**Finding the pressure that gives BeAl (WC type) the required lattice parameter a**

Target: a lattice parameter a of 2.670 Å for BeAl (WC type), within 0.003 Å. Setting varied: pressure. Method: LDA in Quantum ESPRESSO 7.5. Keep in mind that the calculations are available at 0, 2, 4, 6 and 8 GPa and at no other settings.

The first run, at 0 GPa, gives 2.689 Å. At this point the result is too high. It is known that pressure usually shortens the lattice parameters. Following that, the next run uses 4 GPa, and the value there is 2.652 Å. Fitting a straight line to the last two runs gives about 2.1 GPa. The nearest available setting, 2 GPa, yields 2.670 Å. That meets the target within the tolerance, which ends the search after three runs.